### Tuning the volume per atom of PdTe (NiAs type) by pressure

Using Quantum ESPRESSO with PBEsol, we searched for the pressure that brought the volume per atom of PdTe (NiAs type) to 20.872 Å³, within a tolerance of 0.030 Å³. Only the settings 0, 1, 2 and 3 GPa were available for the calculations.

A first calculation was performed at 0 GPa and yielded 21.236 Å³. The value obtained so far was too high. Since pressure lowers the volume per atom, the search moved to 1 GPa, which gave 21.059 Å³.

A linear estimate from the last two runs placed the target near 2.1 GPa. The run at 2 GPa, the closest available setting, yielded 20.890 Å³. The result was accordingly accepted as matching the target of 20.872 Å³, and the search was stopped.